For In2Pt3 (P6_3/mmc), the strain along [0001] under uniaxial stress is sought at which the volume per atom equals 18.27 Å³ to within 0.01 Å³. The runs use PBEsol in VASP. Calculations can be done at -2.25, -1.5, -0.75 and 0 % and at no other setting.

The first run, at 0 %, gives 18.53 Å³. It is known that stretching a crystal usually gives it more volume. With the current value too high, the search continues at -1.5 %, which yields 18.35 Å³. A straight line through the two latest results crosses the target near -2.17 %. The closest available setting is -2.25 %, and it yields 18.27 Å³. This agrees with 18.27 Å³ to within the tolerance, and the search is complete.